### Zr (hcp): setting the density by pressure

This section looks for the pressure that brings the density of Zr (hcp) to 7.03 g/cm³ within 0.01 g/cm³. Each run is a PBEsol calculation in VASP 6.6.1. You can pick from 0, 1.5, 3 and 4.5 GPa, and no other settings are possible for the runs.

The first run, at 0 GPa, gives 6.74 g/cm³. A value that is too low has to be corrected, and because pressure raises the density, the correction means going to 3 GPa. That run gives 6.94 g/cm³.

A straight line through the last two runs reaches the target at about 4.3 GPa. The nearest setting available is 4.5 GPa, which gives 7.03 g/cm³. That falls within the tolerance, so the search is finished.